Candidate by candidate, PET-OMat-S calculations in UPET test 14 crystals of three elements for a shear modulus within 4.0 GPa of 27.1 GPa.

Earlier work has calculated the volume per atom for all candidates. The table lists them.

```
candidate	structure	volume per atom (Å³)
Y3Al5N8	Cm	13.253
Co5CuSn2	Pmm2	13.161
CdCuS2	P3m1	21.545
Sc3V3N8	P-6	14.749
Hg3SeS2	P3m1	28.234
Ta2NbN3	P-6	11.643
LuYZn17	R3m	15.990
Si2Ge3Pb	P3m1	25.319
Al3CoNi2	P2_1/m	11.908
FeCo3Ni	Cm	11.013
HfNbN2	P4/mmm	11.342
Si4GeC3	P-43m	12.860
Sc4InN5	R-3m	11.826
YTiSn	P4/nmm	24.235
```

For crystals of three elements, earlier results link the two properties in opposite directions: where the volume per atom is larger, the shear modulus is mostly lower. That pattern steers the search.

For Si4GeC3, the first candidate, the calculation returns 113.5 GPa. Since the value lies above the target, we choose YTiSn for its larger volume per atom, 24.235 Å³. Its result is 34.4 GPa. On a straight line, the target sits at a volume per atom around 25.285 Å³. We pick Si2Ge3Pb, whose volume per atom of 25.319 Å³ comes closest, and obtain 28.6 GPa. This is the crystal the search is after, found after three runs.